## A target change in volume per atom among tin-doped crystals that contain oxygen

Among 11 tin-doped crystals that contain oxygen, the aim is to find one with a change in volume per atom of 0.727 %, within 0.100 %, calculating one candidate at a time with PET-OMat-S in UPET 0.3.1.

Earlier calculations give the distance to the site's neighbours of each candidate, as listed below.

| candidate | crystal structure | defect | mean distance to neighbours (Å) |
|---|---|---|---|
| LaYAl2O6 | R32 | Sn-doped, cell of 40 atoms | 2.06 |
| PbO2 | P4_2/mnm | Sn-doped, cell of 24 atoms | 2.12 |
| TiCoO3 | R-3 | Sn-doped, cell of 40 atoms | 2.09 |
| Ba2YTaO6 | Fm-3m | Sn-doped, cell of 40 atoms | 2.09 |
| Sc2O3 | C2/m | Sn-doped, cell of 30 atoms | 2.11 |
| CsSbO3 | cubic perovskite | Sn-doped, cell of 40 atoms | 2.18 |
| Sc2AlInO6 | R3 | Sn-doped, cell of 40 atoms | 2.12 |
| YAlO3 | Pnma | Sn-doped, cell of 40 atoms | 2.06 |
| SrTiO3 | I4/mcm | Sn-doped, cell of 40 atoms | 2.06 |
| LuAlO3 | R3m | Sn-doped, cell of 35 atoms | 2.12 |
| TiVO3 | R3c | Sn-doped, cell of 40 atoms | 2.11 |

The choice of the next candidate draws on earlier results for tin-doped crystals that contain oxygen: there, a larger distance to the site's neighbours mostly accompanies a smaller change in volume per atom.

Starting with Sn-doped LuAlO3, the calculation gives -0.609 %.

With the value too low, Sn-doped TiCoO3 follows, having a smaller distance to the site's neighbours of 2.09 Å. It gives 1.542 %.

Next comes Sn-doped Sc2O3, chosen for its larger distance to the site's neighbours of 2.11 Å because the last result was too high, and it yields 0.661 %.

Here the tolerance is met, and this crystal is the one that was looked for.